We seek, among 11 crystals of space group R3m, one with a maximum zone-centre phonon frequency without LO shift of 379.3 cm⁻¹ (tolerance 8.0 cm⁻¹). Candidates are calculated one by one with LDA in CP2K. The candidates are listed below with their mean atomic mass, which is known beforehand.

| candidate | mean atomic mass (u) |
|---|---|
| Ga2PBr | 63 |
| Al4SbAs3 | 57 |
| SnPbSeS | 109 |
| Ga2TeSe2 | 85 |
| InTlS3 | 83 |
| SnBi2Te2Se2 | 136 |
| GaCuAsCl | 61 |
| MgCdSeS | 62 |
| SnSb2Te2Se2 | 111 |
| GaSbTe2Se | 105 |
| Zn5Te2S3 | 68 |

Among crystals of space group R3m, a higher mean atomic mass has mostly gone with a lower maximum zone-centre phonon frequency without LO shift in earlier results, and we use this to choose.

The calculation for SnBi2Te2Se2, taken first, gives 166.0 cm⁻¹. Below target, so the next candidate has a lower mean atomic mass. This is Zn5Te2S3, at 68 u, giving 340.9 cm⁻¹. The value is too low. Moving to a lower mean atomic mass, Al4SbAs3 (57 u) gives 383.2 cm⁻¹. That is close enough to the target, so this crystal is the answer.